For MoB (Cmcm), the biaxial strain in the (100) plane is to be found at which the mean nearest-neighbour distance comes to 2.108 Å ± 0.002 Å. Each setting is calculated with r2SCAN in VASP. The possible settings for a run are limited to 0, +1.2, +2.4 and +3.6 %, so the answer has to be found among these values.

We begin at 0 %, which yields 2.083 Å. So far the result is too low. It is known that stretching a crystal usually moves its atoms apart. The search therefore continues with +2.4 %, and the calculation returns 2.109 Å. This value satisfies the tolerance, so the protocol stops at this point.